My aim is a crystal among 13 sheets that contain selenium with a density of states near the Fermi level of 0.668 states/eV per atom, give or take 0.010 states/eV per atom. I run PBE+D3(BJ) calculations in VASP for one candidate after another. The table below gives the mean nearest-neighbour distance of each candidate, as known from earlier calculations.

```
candidate                      form  mean nearest-neighbour distance (Å)
HfTeSe         parallel, Te over Se                                 2.74
Cr2SeS2          parallel, S over S                                 2.25
ZrSnSe4                    2 layers                                 2.69
NiPtSe2     turned 180°, Se over Se                                 2.38
TiSe2                      4 layers                                 2.54
NbMoSe2S2                  2 layers                                 2.46
VMo3Te7Se              single layer                                 2.69
TiSeS                      3 layers                                 2.47
NiPSeS2                single layer                                 2.16
GeSe2                      4 layers                                 2.57
ReMoSe4                single layer                                 2.52
Zr2Sn2Se7S             single layer                                 2.65
Ta2PdSe6               single layer                                 2.53
```

For sheets that contain selenium, the density of states near the Fermi level is mostly lower where the mean nearest-neighbour distance is larger, according to earlier results. This guided my choice.

1. First I calculated NbMoSe2S2, and the density of states near the Fermi level is 0.452 states/eV per atom.
2. The value is below the target. I therefore chose Cr2SeS2, with its smaller mean nearest-neighbour distance of 2.25 Å, and got 0.673 states/eV per atom.

This crystal meets the target of 0.668 states/eV per atom, and I stopped the search here.